Matching the lattice parameter a of TaAsO4 (Pnna) to a goal through the share of As replaced by Sb

Using PBE in the unnamed code, we look for the share of As replaced by Sb that brings the lattice parameter a of TaAsO4 (Pnna) to 5.5575 Å, with a tolerance of 0.0060 Å. The available settings are limited to 0, 25, 50, 75 and 100 %.

The first calculation is done at 25 %. It comes out at 5.5464 Å. The result falls short of the target, but one point alone gives no direction. A second run at 0 % yields 5.5173 Å.

We went in the wrong direction, so we turn around and calculate at 50 %. The result is 5.5768 Å. The target of 5.5575 Å sits between the results for 25 % and 50 %, two neighbouring settings, but neither comes within the tolerance. The search therefore ends with no setting found. The closer result belongs to 25 % at 5.5464 Å, and a straight line between the two gives about 34 % as the point where the target would be met.

The following table gathers every run described so far, listed in the order they were made.

| share replaced (%) | a (Å) |
|---|---|
| 25 | 5.5464 |
| 0 | 5.5173 |
| 50 | 5.5768 |